I search for the share of Si replaced by C that gives Si (diamond) a lattice parameter a of 4.19 Å (tolerance 0.09 Å), calculating with PBEsol in VASP. I can only run the calculations at 0, 37.5, 62.5 and 100 %.

The first setting I try is 37.5 %. Result: 4.64 Å.

That is too high, and one run does not tell me which way to move, so I try 62.5 % next. It gives 4.18 Å.

The result matches the target of 4.19 Å closely enough, so I end the search.